Finding the thickness of a film with (110) faces that gives CuInS2 (I-42d) a chosen band gap

At which thickness of a film with (110) faces does the band gap of CuInS2 (I-42d) reach 0.57 eV, within 0.03 eV? We answer this with PBE calculations in Quantum ESPRESSO. Our calculations admit no settings other than 3.9, 5.9, 7.9 and 9.9 Å.

The search opens with a run at 3.9 Å. It yields 1.37 eV. An extreme setting starts the search, and its result exceeds the target. This leaves candidates on one side only. Among them, 5.9 Å comes next and gives 0.92 eV. The last change points the right way without reaching the target, so we push on to 7.9 Å. There we find 0.67 eV. Still short of the target after a step in the right direction, we go on to 9.9 Å and obtain 0.59 eV. The result is close enough to the target of 0.57 eV, so no further run is needed.